The biaxial strain in the (110) plane that brings the density of Sn (diamond) to 5.609 g/cm³ ± 0.010 g/cm³ is sought, using PBEsol in Quantum ESPRESSO 7.5. Permitted settings for the runs are 0, +0.75, +1.5 and +2.25 %. Intermediate values are not available.

Run 1 is at 0 %: 5.634 g/cm³. Stretching a crystal usually lowers its density. As the value is too high, +0.75 % is the next setting to try. It gives 5.582 g/cm³. Look at 0 % and +0.75 %. No other setting lies between them. The target of 5.609 g/cm³ falls between their results. But both results miss the tolerance. So the search ends with 0 % as the closest, at 5.634 g/cm³. Drawing a straight line between the two results gives about +0.36 %.